Screening films that contain iron for a target surface energy

I search 13 films that contain iron for a surface energy of 0.89 J/m², within 0.04 J/m², calculating each candidate in turn with CHGNet 0.3.0 in the chgnet package. For each candidate, the mean nearest-neighbour distance from earlier calculations is:

```json
[
  {"candidate": "FePd(110)", "crystal structure": "P4/mmm", "film": "9.4 Å", "mean nearest-neighbour distance (Å)": 2.576},
  {"candidate": "MnFeCoNi(110)", "crystal structure": "P4mm", "film": "6.1 Å", "mean nearest-neighbour distance (Å)": 2.403},
  {"candidate": "KFe2As2(101)", "crystal structure": "I4/mmm", "film": "7.2 Å", "mean nearest-neighbour distance (Å)": 2.545},
  {"candidate": "FeSi(001)", "crystal structure": "P2_13", "film": "8.8 Å", "mean nearest-neighbour distance (Å)": 2.287},
  {"candidate": "FeCu(11-20)", "crystal structure": "R-3m", "film": "6.2 Å", "mean nearest-neighbour distance (Å)": 2.472},
  {"candidate": "Fe3Ni(111)", "crystal structure": "Cu3Au type", "film": "4.1 Å", "mean nearest-neighbour distance (Å)": 2.518},
  {"candidate": "Fe2C(001)", "crystal structure": "Pnnm", "film": "5.6 Å", "mean nearest-neighbour distance (Å)": 1.898},
  {"candidate": "Fe2MoB4(001)", "crystal structure": "Immm", "film": "18.8 Å", "mean nearest-neighbour distance (Å)": 1.938},
  {"candidate": "CaFe2As2(101)", "crystal structure": "I4/mmm", "film": "7.5 Å", "mean nearest-neighbour distance (Å)": 2.450},
  {"candidate": "FeGe(10-10)", "crystal structure": "P6/mmm", "film": "14.3 Å", "mean nearest-neighbour distance (Å)": 2.416},
  {"candidate": "Al2Fe3Si3(100)", "crystal structure": "P-1", "film": "8.4 Å", "mean nearest-neighbour distance (Å)": 2.291},
  {"candidate": "Fe3Mo(0001)", "crystal structure": "P6_3/mmc", "film": "6.1 Å", "mean nearest-neighbour distance (Å)": 2.498},
  {"candidate": "FeTe(10-10)", "crystal structure": "NiAs type", "film": "10.7 Å", "mean nearest-neighbour distance (Å)": 2.575}
]
```

The choice follows what earlier results show for films that contain iron, namely that the surface energy tends to fall as the mean nearest-neighbour distance rises.

I start with Fe2MoB4(001), which gives 1.10 J/m². The result is above the target. Next is FeSi(001), with a larger mean nearest-neighbour distance of 2.287 Å, which gives 0.91 J/m². This crystal meets the target, and I end the search.